Which strain along [001] under uniaxial stress brings the uniaxial stress of Sr2NiWO6 (I4/m) to -2.6 GPa within 0.2 GPa? CHGNet 0.3.0 runs in the chgnet package decide it. The settings are limited to -2, -1, +1 and +2 %.

The first setting, -1 %, gives -1.5 GPa. The result so far is too high, and more stretching needs more tensile stress. -2 % is therefore next and gives -2.7 GPa. The target of -2.6 GPa is met within tolerance, so the search stops here. For exactly -2.6 GPa, interpolation between runs gives about -1.92 %.